# Determination of the strain along [110] under uniaxial stress at which BaSnO3 (cubic perovskite) attains a target uniaxial stress

We searched for the strain along [110] under uniaxial stress that brought the uniaxial stress of BaSnO3 (cubic perovskite) to −3.42 GPa, within 0.30 GPa, using PET-OMat-S calculations performed with UPET. The grid of settings comprised -1.5, -0.75, +0.75 and +1.5 % only.

The initial setting was +1.5 %, giving 3.13 GPa. Because more stretching needs more tensile stress, and the result up to that point was too high, −0.75 % was chosen next. It gave −1.67 GPa. According to a linear estimate based on the last two runs, the target lay at about −1.57 %. The next run was therefore made at −1.5 %, giving −3.36 GPa. The result met the target of −3.42 GPa within the tolerance, so no further runs were made.